**Determination of the biaxial strain in the (0001) plane at which Si3Ge6Sn5 (R3m) attains a target density**

It was to be determined at which biaxial strain in the (0001) plane the density of Si3Ge6Sn5 (R3m) comes to 5.09 g/cm³ within 0.01 g/cm³. Calculations were performed with VASP at the PBEsol level. The accessible settings are restricted to -1.5, -1, -0.5 and 0 %, and no runs are possible at any other value.

At 0 %, a value of 5.04 g/cm³ was obtained in the first run. So far the result is too low. It is known that stretching a crystal usually lowers its density. Accordingly, -1 % is chosen as the next setting, and 5.12 g/cm³ is obtained. A straight line through the last two runs reaches the target at about -0.62 %. The nearest available setting, -0.5 %, was used next and gave 5.08 g/cm³. The target of 5.09 g/cm³ is thus met within the tolerance, and the search is ended after three runs.